At which biaxial strain in the (001) plane does the maximum zone-centre phonon frequency without LO shift of AlCl3 (C2/m) come to 445.93 cm⁻¹, within 0.80 cm⁻¹? This is found out here by a series of calculations with PBE+D3(BJ), carried out in Quantum ESPRESSO 7.5. Calculations can be run only at the following settings: -0.75, 0, +0.75 and +1.5 %.

A value of 440.78 cm⁻¹ is found in the first run, which is made at 0 %.

The result is too low, but with only one run it is not known which way the setting should be changed. A second run is therefore made at -0.75 %, and 446.01 cm⁻¹ is obtained.

The result is close enough to the target, 445.93 cm⁻¹, and no further runs are needed. In total, two runs were made.

If the runs are interpolated, exactly 445.93 cm⁻¹ would be reached at about -0.739 %.